Target: a density of 4.205 g/cm³ for Sc3GaO6 (R-3), within 0.020 g/cm³, to be reached by adjusting the pressure. Runs use PBE in VASP 6.6.1. The settings open to us are limited to 0, 3, 6 and 12 GPa.

Run one is at 0 GPa and gives 4.151 g/cm³. Current result too low, and pressure raises the density, so the search moves to 3 GPa. Result: 4.240 g/cm³. No available setting gives 4.205 g/cm³ within the tolerance. Between the neighbours 0 GPa and 3 GPa it would be reached at about 1.8 GPa, judging by a straight line through their results. Closest run: 3 GPa, 4.240 g/cm³.